We search for the biaxial strain in the (100) plane that brings the density of SiGe2C (P-4m2) to 4.60 g/cm³, within 0.01 g/cm³, using r2SCAN calculations in GPAW. Only the settings -2, -1, 0, +1 and +2 % are accessible to the calculations.

The first run, at -1 %, gives 4.75 g/cm³. The result so far is too high. The search continues on the side indicated by the fact that stretching a crystal usually lowers its density, with +1 % giving 4.61 g/cm³. The target of 4.60 g/cm³ is reached at +1 %, with 4.61 g/cm³, after two runs.